**Pressure as a control parameter for the lattice parameter a of TiIr3 (Cu3Au type)**

For TiIr3 (Cu3Au type), the pressure is sought at which the lattice parameter a comes to 3.8099 Å, with a tolerance of 0.0020 Å. Each run is a WC calculation in GPAW 26.7.0. Calculations are available only at 0, 2, 4, 6 and 8 GPa.

At 0 GPa, the starting point, the value is 3.8411 Å. It is known that pressure usually shortens the lattice parameters. Given a result that is too high, the search continued with 4 GPa, which gave 3.8256 Å. A straight line through the last two runs reaches the target at about 8.1 GPa. The nearest available setting is 8 GPa, which gives 3.8110 Å. The value falls within the tolerance, which ends the search after three runs.